We next determine the pressure that gives AuCl3 (P2_1/c) a band gap of 1.327 eV, within 0.010 eV, through a series of r2SCAN+D3(BJ) calculations in VASP. Runs are available at 0, 2, 4 and 8 GPa and at no other settings.

The first run, at 0 GPa, gives 1.405 eV. Because the first run was already at a limit of the range and came out too high, the remaining choices all fall on one side. 2 GPa was next in line and produced 1.363 eV. The linear estimate based on the last two runs is about 3.7 GPa. Running at 4 GPa, the nearest setting on offer, gives 1.324 eV. The result falls within the tolerance, so this setting is the one we keep.